The formation energy of 8 crystals of space group Imm2 that contain sulfur is computed candidate by candidate at the PET-OMat-S level in UPET 0.3.1 until a value of −0.7845 eV/atom within 0.0200 eV/atom is obtained.

For every candidate, the mean atomic mass is already available and is listed below.

| candidate | mean atomic mass (u) |
|---|---|
| Zn3Pb2SeS4 | 82 |
| MgHg2S3 | 87 |
| Mg5TeSe3S | 52 |
| Hg3Pb2SeS4 | 122 |
| GeAs2Te2S2 | 77 |
| Zn3TeSeS | 72 |
| Zn3SeS2 | 57 |
| Cd3Pb2SeS4 | 96 |

For crystals of space group Imm2 that contain sulfur, it is known from earlier results that the formation energy is mostly higher where the mean atomic mass is higher. This relation is applied when candidates are chosen.

For MgHg2S3, chosen as the starting candidate, the formation energy is found to be −0.5488 eV/atom. Since this result is too high, a crystal with a lower mean atomic mass is selected next: Zn3TeSeS, with 72 u, which gives −0.6304 eV/atom. The value exceeds the target, so a candidate with a lower mean atomic mass is chosen. For Zn3SeS2 (57 u), −0.7779 eV/atom is obtained. The target of −0.7845 eV/atom is thus met by this crystal, and no further candidates were examined.